Using PET-MAD-S 1.6 in UPET, we search for the share of In replaced by Al that gives Sc3In2N5 (R-3m) a lattice parameter b of 3.229 Å, within 0.009 Å. Only the settings 0, 25, 50, 75 and 100 % were available for the calculations.

At 25 %, the first calculation gives 3.192 Å.

The result falls short of the target, and one run gives no direction, so the next run is at 0 %. It gives 3.230 Å.

Since the result now agrees with the target within the tolerance, no further runs are needed.

If we interpolate between the runs, a value of exactly 3.229 Å would lie near 0.7 %.